To find a density of 4.54 g/cm³ within 0.04 g/cm³ among 10 crystals of space group P1, we calculated the candidates one at a time with r2SCAN in the unnamed code. Here is the mean atomic mass of every candidate, known beforehand:

```json
[
  {"candidate": "Ga4In2As3P3", "mean atomic mass (u)": 68.9},
  {"candidate": "AlInCu2SeS3", "mean atomic mass (u)": 55.5},
  {"candidate": "Al5GaIn2Sb4As4", "mean atomic mass (u)": 76.3},
  {"candidate": "Al2Ga4As3P3", "mean atomic mass (u)": 54.2},
  {"candidate": "Li8Se3SO16", "mean atomic mass (u)": 20.7},
  {"candidate": "Ge3Se5O", "mean atomic mass (u)": 69.9},
  {"candidate": "Li2ZnGeTe2Se2", "mean atomic mass (u)": 70.6},
  {"candidate": "Al3In3Sb2AsP3", "mean atomic mass (u)": 69.7},
  {"candidate": "AlAgSiTe3Se", "mean atomic mass (u)": 89.2},
  {"candidate": "AlGa3InBP6", "mean atomic mass (u)": 45.6}
]
```

For crystals of space group P1, earlier results point to a rule: a higher mean atomic mass usually means a higher density. That guides the choice of candidates.

The search begins with AlAgSiTe3Se, at 5.00 g/cm³. The result is above the target, so the next candidate should have a lower mean atomic mass. Al5GaIn2Sb4As4, with 76.3 u, comes out at 4.52 g/cm³. That fits, so the search stops with this crystal.